This section looks at the effective hole mass of Re3S4Cl (P-1). We look for the biaxial strain in the (001) plane where it equals 0.70 mₑ, within 0.01 mₑ. All runs use LDA in SIESTA 5.4.2. Before these calculations, the structures had been relaxed with a different method, PBE+D3(BJ). Only the following settings are possible for the runs: -3, -1.5, 0, +1.5 and +3 %.

We start at 0 %. The result is 0.75 mₑ. The result is too high. One run is not enough to show the direction. So we also run at -3 %, which gives 0.64 mₑ. We draw a straight line through the last two results. It meets the target at about -1.4 %. So we run at -1.5 %, the closest available setting, and get 0.70 mₑ. So the target of 0.70 mₑ is met within the tolerance. It took three runs.